Find, with PBE in VASP, the biaxial strain in the (001) plane that gives TiFe2Sn (Heusler) a mean nearest-neighbour distance of 2.608 Å within 0.001 Å. The available settings are -1, -0.5, 0, +0.5 and +1 %, and no others.

At 0 %: 2.614 Å.

Because stretching a crystal usually moves its atoms apart, a value that is too high calls for -1 %. Result: 2.603 Å.

Drawing a straight line through the last two results gives roughly -0.55 %. The closest setting, -0.5 %, yields 2.608 Å.

This lies within the tolerance. Done after three runs.